## Pb5Te4S (I4/mmm): finding the pressure that gives the wanted mean nearest-neighbour distance

To find the pressure at which the mean nearest-neighbour distance of Pb5Te4S (I4/mmm) comes to 3.140 Å (within 0.002 Å), I ran PBE calculations in CP2K. Settings other than 0, 0.5, 1, 1.5 and 2 GPa could not be run, so only those values are covered.

At 0 GPa, the first calculation comes out at 3.166 Å. So far the result is too high, and pressure usually brings the atoms closer together. That points to 0.5 GPa, and running it gave 3.156 Å. Based on a straight line through the previous two runs, about 1.30 GPa should do it. Running at 1.5 GPa, the nearest option, gives 3.136 Å. The target lies between the results at 0.5 GPa and 1.5 GPa, so the next run is at 1 GPa, in between. It gives 3.146 Å. No setting hits the target. The target of 3.140 Å lies between the results for 1 GPa and 1.5 GPa, two neighbouring settings, but neither is within tolerance. The closest is 1.5 GPa at 3.136 Å, and a straight line between the two results reaches the target at about 1.30 GPa.

The full list of runs, kept in the order they were carried out, is below.

```
pressure (GPa)  mean nearest-neighbour distance (Å)
0                                             3.166
0.5                                           3.156
1.5                                           3.136
1                                             3.146
```